# Progress report: biaxial strain in the (001) plane and the strain normal to the plane of BaSrTi2O6 (Fm-3m)

The aim of this search is the biaxial strain in the (001) plane that brings the strain normal to the plane of BaSrTi2O6 (Fm-3m) to 0.952 % within 0.200 %. All runs use PBEsol in Quantum ESPRESSO 7.5. Runs are possible only at -2.4, -1.2, +1.2 and +2.4 %, so the answer has to come from these settings.

My first calculation was at −2.4 %. The result is 1.687 %. The value so far was too high. Since a crystal that is stretched in a plane usually gets thinner across it, I moved to +1.2 %, on the side this points to, and obtained −0.761 %. Drawing a straight line through the last two results, I estimate the target at roughly −1.3 %. I ran the closest available setting, −1.2 %, and got 0.816 %. This result lies within the tolerance, and I ended the search at this point.